## On the minimum direct gap of crystals of space group Pna2_1 and the choice of a crystal with a set value

Which of 9 crystals of space group Pna2_1 comes to a minimum direct gap of 3.2 eV, within 0.1 eV, was determined through successive PBE0@PBE calculations in GPAW 26.7.0, one candidate per run. All calculations start from geometries that had been relaxed with PBE. The following table lists the candidates with their previously known mean atomic masses.

```
candidate  mean atomic mass (u)
ZnSnN2                       53
SiO2                         20
InAlN2                       42
LiInSe2                      70
MgSiN2                       20
LiGaO2                       27
ZnGeN2                       42
NaGaO2                       31
ZnSiN2                       30
```

For crystals of space group Pna2_1, earlier calculations indicate that the minimum direct gap is mostly smaller where the mean atomic mass is higher. The search made use of this.

1. For MgSiN2, the first crystal calculated, the minimum direct gap is 6.5 eV.
2. As the value is above the target, InAlN2 is chosen next for its higher mean atomic mass of 42 u, and it gives 3.2 eV.

Its result meets the target of 3.2 eV within the tolerance, which identifies it as the crystal sought.